## Selecting a crystal by longitudinal speed of sound from crystals that contain nickel

Among 11 crystals that contain nickel, which one reaches a longitudinal speed of sound of 5.6 km/s within 0.1 km/s? r2SCAN calculations in the unnamed plane-wave code test one candidate at a time.

The table gives the mean nearest-neighbour distance of the candidates, known from earlier calculations.

```
candidate            mean nearest-neighbour distance (Å)
TaNi3 (I4/mmm)                                      2.54
SrTiNiAs2 (I-4m2)                                   2.63
Zr3TiNi4Ge4 (P-43m)                                 2.49
LiNi8 (I4/mmm)                                      2.43
Al2NiPt5 (I4/mmm)                                   2.70
Cd3Ni (Cu3Au type)                                  2.92
NiSi (Pmmn)                                         2.33
Ti2NiPtGe2 (P-4m2)                                  2.48
NiB (Cmcm)                                          1.93
Ni2BC (Amm2)                                        1.80
NiRuSi2 (P2_1)                                      2.36
```

The search is guided by a trend seen in earlier results for crystals that contain nickel: where the mean nearest-neighbour distance is larger, the longitudinal speed of sound is mostly lower.

The first candidate is NiB, with a longitudinal speed of sound of 7.8 km/s. The value is too high. With a larger mean nearest-neighbour distance of 2.49 Å, Zr3TiNi4Ge4 is next and gives 6.1 km/s. A straight line through the last two results puts the target at a mean nearest-neighbour distance of about 2.65 Å. Of the crystals left, SrTiNiAs2 comes nearest (2.63 Å) and gives 4.4 km/s. A linear estimate from the last two results points to a mean nearest-neighbour distance of about 2.53 Å. The closest remaining candidate is TaNi3, at 2.54 Å, which gives 5.6 km/s. This crystal meets the target of 5.6 km/s within the tolerance and is the one that was looked for.